There are 12 films that contain selenium to choose from. We want one with an ionisation energy of 5.371 eV, give or take 0.060 eV. We calculate one candidate at a time with HSE06 in VASP. The structures used here come from an earlier relaxation with r2SCAN. Earlier calculations give the band gap for each candidate. They are listed in the table below.

| candidate | crystal structure | film | band gap (eV) |
|---|---|---|---|
| Hg5TeSe4(100) | I-4m2 | 8.8 Å | 1.190 |
| TlCuSe2(110) | I-42d | 4.1 Å | 0.923 |
| ZnHgSeS(11-20) | R3m | 8.1 Å | 2.092 |
| PbSe(001) | rock salt | 15.6 Å | 1.222 |
| FeAsSe(010) | P2_1/c | 8.7 Å | 0.261 |
| SnPbTeSe(100) | P4/nmm | 4.4 Å | 1.615 |
| HfTiSe4(010) | P2_1/m | 7.7 Å | 1.582 |
| Zn5Te4Se(010) | Cm | 8.5 Å | 2.755 |
| LaSeF(11-20) | P6_3/mmc | 6.3 Å | 2.821 |
| Sn3Te2Se(11-20) | P-3m1 | 8.7 Å | 1.075 |
| Cd4Te2SeS(11-20) | R3m | 11.0 Å | 1.982 |
| Sn3TeSeS(11-20) | P3m1 | 4.2 Å | 1.655 |

I used a trend from earlier results for films that contain selenium. In these, a larger band gap mostly comes with a higher ionisation energy. The first candidate is FeAsSe(010). Its ionisation energy comes out as 4.646 eV. That value is too low. We move to a larger band gap and take Hg5TeSe4(100), whose band gap is 1.190 eV. The result is 5.642 eV. From the last two results, a straight line suggests a band gap near 0.937 eV. We take TlCuSe2(110), whose band gap is 0.923 eV. The result is 5.391 eV. That matches the target of 5.371 eV within the tolerance. The search ends with this crystal.